Which of 13 crystals that contain aluminium has a band gap of 1.127 eV, within 0.200 eV, is determined by calculating the band gap of one candidate at a time with HSE06 in VASP. Geometries were taken from a prior relaxation with PBEsol. The mean atomic mass of each candidate is already known and is listed below.

| candidate | mean atomic mass (u) |
|---|---|
| AlBN2 (Pmc2_1) | 16.5 |
| Al6SbAs3P2 (Cm) | 47.5 |
| Al3Ga4InP8 (Pm) | 45.2 |
| TiAlCu6 (Pmm2) | 57.0 |
| Al3GaSbAs3 (Imm2) | 62.1 |
| AlGa3Sb4 (Pm) | 90.4 |
| Al3GaSb4 (Amm2) | 79.7 |
| AlGaAsP (Pmm2) | 50.7 |
| Al2GaP3 (Cc) | 36.1 |
| Sc4Al2GaInN8 (Cmmm) | 33.1 |
| AlGa3O6 (Cm) | 33.2 |
| LaAl2BiO6 (I-42m) | 49.8 |
| Al2O3 (Cmcm) | 20.4 |

Earlier results for crystals that contain aluminium show that those with a higher mean atomic mass mostly have a smaller band gap. This guides the choice of candidates. AlBN2 is calculated first. Its band gap is 5.362 eV. Since the value exceeds the target, the search moves to a higher mean atomic mass and takes Al3GaSbAs3 (62.1 u). Its result is 1.043 eV. With this result the target of 1.127 eV is met within the tolerance, and the search among the crystals ends here.